This search sought the pressure giving TiNbV2O8 (P2/m) a lattice parameter b of 2.9322 Å, within 0.0020 Å. All runs used PBEsol with GPAW. Runs were possible only at 0, 2.5, 5 and 7.5 GPa.

The first run, at 0 GPa, gave 2.9360 Å. The last value came out too high. As pressure usually shortens the lattice parameters, the appropriate side was clear, and 5 GPa produced 2.9171 Å. Results at 0 GPa and 5 GPa lay above and below the target, so 2.5 GPa was chosen next, giving 2.9263 Å. No setting met the tolerance. The target of 2.9322 Å lay between the results for 0 GPa and 2.5 GPa, two neighbouring settings, but neither result came within the tolerance. The closest was 0 GPa, at 2.9360 Å. A linear interpolation between the two results reached the target at about 1.0 GPa.

Below is the full sequence of runs, given in the order they were performed.

\begin{tabular}{lr}
\hline
pressure (GPa) & b (Å) \\
\hline
0 & 2.9360 \\
5 & 2.9171 \\
2.5 & 2.9263 \\
\hline
\end{tabular}